# Search among crystals that contain germanium for a target minimum direct gap

To find which of 11 crystals that contain germanium has a minimum direct gap of 2.474 eV within 0.100 eV, I calculated the candidates one by one with revTPSS in VASP. The structures used here are those obtained from an earlier relaxation with LDA. The table below gives the known mean atomic mass for every candidate.

```
candidate  structure  mean atomic mass (u)
Ge2SiN4           Pm                    33
ZrTiGe2O6       I4mm                    38
Si3GeO8         P3m1                    24
SiGe9            R3m                    68
ZrTiGe2O6       P4mm                    38
Si3Ge3N8          R3                    30
SiGeO4          Cmmm                    27
Fe4Si3Ge          R3                    48
Zn2SiGeN4       P2_1                    36
SiGeSn2N4     Pmc2_1                    49
Mg2SiGeN4       P2_1                    26
```

To choose among the candidates, I relied on earlier results for crystals that contain germanium: in these, the minimum direct gap is mostly smaller where the mean atomic mass is higher. The minimum direct gap of SiGeO4, the first candidate, is 3.576 eV. To bring the result down, I turned to Zn2SiGeN4, which has a higher mean atomic mass of 36 u. Its result is 2.732 eV. Since the result exceeds the target, the next candidate has a higher mean atomic mass. I took ZrTiGe2O6 (I4mm) (38 u) and obtained 2.478 eV. That is within the tolerance of the target, and I stopped the search at this crystal.